**Adjusting the strain along [0001] under uniaxial stress to set the uniaxial stress of ZrHfTiN3 (P3m1)**

For ZrHfTiN3 (P3m1), the aim was to find the strain along [0001] under uniaxial stress at which the uniaxial stress came to 1.58 GPa, to within 0.30 GPa. This was done by calculations with PBE, using VASP 6.6.1. No settings other than -1, -0.5, +0.5 and +1 % could be used for the runs.

The value obtained in the first run, at +1 %, was 3.09 GPa. The current result was too high. As more stretching needs more tensile stress, the setting was moved to -0.5 %, where the value came out at -1.59 GPa. A straight line through the last two runs reached the target at about +0.52 %. The nearest available setting was +0.5 %, which gave 1.55 GPa. With this value inside the tolerance, the search was complete after three runs.